Question: which of 11 crystals of four elements has a band gap of 0.455 eV, within 0.080 eV? We calculate the band gap one candidate at a time, using PBE in ABINIT 10.8.3. All calculations start from structures relaxed with PBEsol.

For all candidates, the mean atomic mass is known in advance:

| candidate | structure | mean atomic mass (u) |
|---|---|---|
| Y2GaAsN4 | Pm | 47.3 |
| SrGaGeH | P3m1 | 57.7 |
| BaAl2SnO6 | I-42m | 40.6 |
| Ca2ScNbO6 | P4/mmm | 31.4 |
| YScAl2O6 | R3 | 28.4 |
| Ca2ScTaO6 | P4/mmm | 40.2 |
| KTi2BiO6 | P4/mmm | 44.0 |
| TiAlMoC | P-6m2 | 45.7 |
| ZrHfTiN3 | P3m1 | 59.9 |
| SrTaP2I | Ima2 | 91.5 |
| HfTiZnPd | P4mm | 99.5 |

Among crystals of four elements, a higher mean atomic mass mostly goes with a smaller band gap. This comes from earlier results. It helps us pick the next candidate.

Candidate 1 is YScAl2O6. It gives 4.773 eV. The result is above the target. The next candidate should have a higher mean atomic mass. We take SrTaP2I, whose mean atomic mass is 91.5 u, and get 0.000 eV. Below target. The next choice is ZrHfTiN3, with a lower mean atomic mass of 59.9 u. Its result is 0.000 eV. Too low. We move to a lower mean atomic mass and try SrGaGeH (57.7 u). The result is 0.498 eV. This is the crystal the search was after. It took four runs to find it.